Among 15 crystals of three elements, a crystal with a band gap of 2.67 eV (tolerance 0.10 eV) was sought. Each candidate was calculated in turn with rev-vdW-DF2 in VASP. The formation energy of each candidate was already known from earlier calculations and is listed below.

| candidate | structure | formation energy (eV/atom) |
|---|---|---|
| Cd3Br4Cl2 | P-1 | −1.13 |
| Bi5SbS9 | Cm | −0.45 |
| GeSnS2 | P4mm | −0.32 |
| In5Cu2Ag5 | P3m1 | 0.11 |
| Pb2SeS | R-3m | −0.62 |
| Ga4Se3S | Cm | −0.60 |
| Ni4Te3Se | P4mm | −0.18 |
| MoBiF | P-6m2 | −0.32 |
| LaScO3 | cubic perovskite | −3.60 |
| Si3Ge3Sn2 | P3m1 | 0.12 |
| Ga2Te2Se | R-3m | −0.22 |
| YAuH4 | Cmmm | −0.17 |
| CaZnBr4 | P2/m | −1.66 |
| Zn2GeS3 | P3m1 | −0.60 |
| TaCrTe4 | P2/m | −0.22 |

For crystals of three elements, earlier results indicated that the band gap was mostly smaller where the formation energy was higher. The search made use of this.

The first candidate was TaCrTe4, with a band gap of 0.00 eV. The value was below the target. CaZnBr4 followed, with a lower formation energy of −1.66 eV/atom, and yielded 2.75 eV. This crystal matched the requirement, and the search ended after two runs.